Biaxial strain in the (001) plane as a means of setting the minimum direct gap of AlBN2 (P-4m2)

This study identifies, by calculation, the biaxial strain in the (001) plane required for the minimum direct gap of AlBN2 (P-4m2) to equal 4.038 eV within 0.020 eV. All runs use HSE06@PBE as implemented in GPAW 26.7.0. The crystal structures had previously been relaxed with PBEsol. No settings other than 0, +1.5, +3 and +4.5 % were included in the calculations.

A first run is performed at +1.5 % and gives 4.325 eV. The value is too high. Since one run alone does not show which way to proceed, a further run is made at +3 %, which yields 4.208 eV. A straight line through the last two runs reaches the target at approximately +5.2 %. The nearest available setting, +4.5 %, gives 4.044 eV. As this matches 4.038 eV within the tolerance, the procedure is complete after three runs.